# Which strain along [110] under uniaxial stress yields the wanted uniaxial stress in MgZnO2 (P4/mmm)

At what strain along [110] under uniaxial stress does the uniaxial stress of MgZnO2 (P4/mmm) reach −4.1 GPa, within 0.8 GPa? Calculations with rigid-ion Morse in LAMMPS 22 Jul 2025 answer this. The choice of setting is limited to -3, -1.5, +1.5 and +3 %.

We start at −3 % and get −9.1 GPa. So far the result is too low. We know that more stretching needs more tensile stress. That points to −1.5 %, which gives −4.1 GPa. The target is −4.1 GPa, and this result lies within the tolerance. We stop here.